**The surface energy of PbS (rock salt) as a function of thickness of a film with (110) faces**

My aim in this section is to find the thickness of a film with (110) faces at which PbS (rock salt) attains a surface energy of 0.558 J/m², to within 0.006 J/m². The calculations were done with PBEsol, using CP2K. Calculations are available only at the following settings: 6.3, 10.4, 14.6 and 18.8 Å.

At 10.4 Å, the starting point, the result is 0.593 J/m². That is too high, but from one point alone I cannot tell which direction lowers it. I therefore tried 6.3 Å and obtained 0.684 J/m². I reversed course and ran at 18.8 Å, on the other side, because the previous step had gone the wrong way. The result there is 0.538 J/m². The results at 10.4 Å and 18.8 Å fall on either side of the target. A run at 14.6 Å, between them, gives 0.554 J/m². With 0.554 J/m² at 14.6 Å, the target is reached, after four runs in all.